### Picking one of the crystals that contain platinum by its maximum zone-centre phonon frequency without LO shift

This search covers 12 crystals that contain platinum. The target is a maximum zone-centre phonon frequency without LO shift of 169.07 cm⁻¹, within 10.00 cm⁻¹. We run PBE in VASP for one candidate at a time.

We already know the mean nearest-neighbour distance of every candidate from earlier calculations:

| candidate | structure | mean nearest-neighbour distance (Å) |
|---|---|---|
| LuPtBi | half-Heusler | 2.887 |
| Fe3Pd2Pt | P4/mmm | 2.687 |
| FeNiPtMo | P4mm | 2.603 |
| DyPtBi | half-Heusler | 2.935 |
| NiPt2 | fluorite | 2.496 |
| PtGe | zinc blende | 2.437 |
| V6PtSi | Pm-3 | 2.422 |
| Pd5PtSi3 | Amm2 | 2.470 |
| PtO2 | Pnnm | 2.030 |
| Pt3Sn | Cu3Au type | 2.871 |
| TiPt3 | Cu3Au type | 2.791 |
| PtIrSi2 | Pmc2_1 | 2.422 |

Earlier results for crystals that contain platinum show a pattern. Those with a larger mean nearest-neighbour distance mostly have a lower maximum zone-centre phonon frequency without LO shift. This guides our choice.

First we calculate FeNiPtMo. Its maximum zone-centre phonon frequency without LO shift is 244.28 cm⁻¹. Too high. We move to a larger mean nearest-neighbour distance and choose Fe3Pd2Pt, whose mean nearest-neighbour distance is 2.687 Å. The result is 242.36 cm⁻¹. This is too high. So we pick a crystal with a larger mean nearest-neighbour distance: TiPt3, with 2.791 Å. It gives 165.13 cm⁻¹. This value is close enough to 169.07 cm⁻¹. We have found our crystal.